## The formation energy of MgTe2 (Pa-3) as a function of share of Mg replaced by Ca: search for the target value

The share of Mg replaced by Ca at which the formation energy of MgTe2 (Pa-3) reaches -1.2053 eV/atom within 0.0200 eV/atom is sought. It is determined by r2SCAN calculations with VASP. The settings available for runs are limited to 0, 25, 50, 75 and 100 %.

A first run is made at 50 %, giving -0.9511 eV/atom. Too high. A second run at 25 % is needed to establish the direction and gives -0.8274 eV/atom. The direction was wrong. A run on the other side, at 75 %, gives -1.0795 eV/atom. Linear estimation from the last two runs gives about 100 %. The run is made at 100 %, the closest available, with the result -1.2106 eV/atom. Since the target is reached within the tolerance, the search is complete.

A complete list of the runs, in chronological order, is given below.

| share replaced (%) | formation energy (eV/atom) |
|---|---|
| 50 | -0.9511 |
| 25 | -0.8274 |
| 75 | -1.0795 |
| 100 | -1.2106 |